# Solving for the pressure at which ZnS (wurtzite) reaches a target basal-plane phonon-limited hole mobility at 300 K

The question is at which pressure the basal-plane phonon-limited hole mobility at 300 K of ZnS (wurtzite) reaches 83.42 cm²/(V s). A tolerance of 2.00 cm²/(V s) is allowed. Calculations with PBEsol in Quantum ESPRESSO answer it. For the mobility, the bands were fitted to HSE06 in VASP, and the electron–phonon couplings come from a GGA in Quantum ESPRESSO. The available settings are 0, 4, 8 and 16 GPa. No others can be used.

The search begins at 0 GPa. This gives 46.03 cm²/(V s). An extreme setting was tried first. The value there is too low. Only one direction is left open. Setting 4 GPa is run next. It yields 57.26 cm²/(V s).

The linear estimate from the last two runs is about 13.3 GPa. We run the nearest setting, 16 GPa. The result is 82.45 cm²/(V s). This is within the tolerance. The search ends.